### The volume per atom of AlAs (zinc blende) as the strain along [110] under uniaxial stress is varied

We sought the strain along [110] under uniaxial stress at which the volume per atom of AlAs (zinc blende) reaches 23.731 Å³, within 0.030 Å³. The volume per atom was calculated with SevenNet-l3i5 in SevenNet. Only -3, -1.5, 0, +1.5 and +3 % are available as settings for the runs.

The run at 0 % gives 23.575 Å³. It is known that stretching a crystal usually gives it more volume. The result so far was too low, so the next setting was +3 %. This gave 23.863 Å³.

The linear estimate is +1.6 %. The nearest setting we can use is +1.5 %. It gives 23.724 Å³. The result is close enough to 23.731 Å³, so no further runs were needed.